Calculations with PET-MAD-S 1.6, run in UPET 0.3.1, are used here to find the strain along [0001] under uniaxial stress that brings the volume per atom of Hg2SeS (P3m1) to 27.98 Å³ within 0.01 Å³. Here the choice is restricted: a run can be set up at 0, +0.5, +1 and +1.5 %, but nowhere else.

The first run, at +1.5 %, gives 28.10 Å³.

It is well established that stretching a crystal usually gives it more volume. Given that the current value is too high, +0.5 % is the natural next choice, and it yields 28.01 Å³.

Going by a straight line through the last two runs, the target should be near +0.17 %. The nearest setting, 0 %, produces 27.96 Å³.

No available setting hits the target. Between the neighbouring settings 0 % and +0.5 %, the results bracket 27.98 Å³ without either being close enough. Of the pair, 0 % comes nearest, at 27.96 Å³. Drawing a straight line between the two results suggests the target would be met at about +0.20 %.